The biaxial strain in the (0001) plane required for a prescribed maximum zone-centre phonon frequency without LO shift in SrSb2O6 (P-31m)

This search targets a maximum zone-centre phonon frequency without LO shift of 636.16 cm⁻¹ (within 2.00 cm⁻¹) for SrSb2O6 (P-31m) by varying the biaxial strain in the (0001) plane. All runs use PBE in VASP 6.6.1. For this question I was limited to -1.5, 0, +1.5 and +3 %.

At 0 %, the first calculation yields 629.31 cm⁻¹. This is too low, and a single run does not show which direction to take, so I run a second calculation at +1.5 %. It gives 619.42 cm⁻¹. The last two runs, joined by a straight line, put the target at roughly −1.0 %. At −1.5 %, the nearest available setting, I find 641.23 cm⁻¹. I end this search without a suitable setting. The target of 636.16 cm⁻¹ falls between the results of the neighbouring settings −1.5 % and 0 %, and both lie outside the tolerance. The better of them is −1.5 %, giving 641.23 cm⁻¹. A straight-line estimate between them puts the target near −0.9 %.